**Which of the crystals of two elements has the wanted longitudinal speed of sound**

Among 15 crystals of two elements, one with a longitudinal speed of sound of 11.886 km/s, within 0.200 km/s, is sought. Calculations with PBEsol in the unnamed plane-wave code are run one candidate at a time. We start from known values of the volume per atom. Earlier calculations give them for all candidates, as listed below.

| candidate | structure | volume per atom (Å³) |
|---|---|---|
| Nb2O5 | Pbam | 17.33 |
| Si11Pb | P3m1 | 21.28 |
| Pt7Sb | Fm-3m | 15.66 |
| MnCo2 | cubic Laves | 11.63 |
| V2Mo | cubic Laves | 13.87 |
| MoN | P6_3/mmc | 9.81 |
| W5Ge3 | P6_3/mcm | 15.10 |
| VCu2 | Immm | 11.81 |
| Ni3Pd | P6_3/mmc | 11.55 |
| CuPt8 | I4/mmm | 14.67 |
| YSn3 | Cu3Au type | 25.05 |
| Si5C7 | C2 | 9.68 |
| CuTe | zinc blende | 24.22 |
| V3Mo5 | Im-3m | 14.35 |
| Nb2F | Fmmm | 15.53 |

For crystals of two elements, earlier results link the volume per atom and the longitudinal speed of sound. A larger volume per atom mostly means a lower longitudinal speed of sound. The choice of candidates follows this rule. The search begins with CuPt8. Its longitudinal speed of sound is 4.371 km/s. The result is below the target. The next choice is Si5C7, with a smaller volume per atom of 9.68 Å³. It gives 11.927 km/s. This is the crystal we were looking for. No more candidates are needed.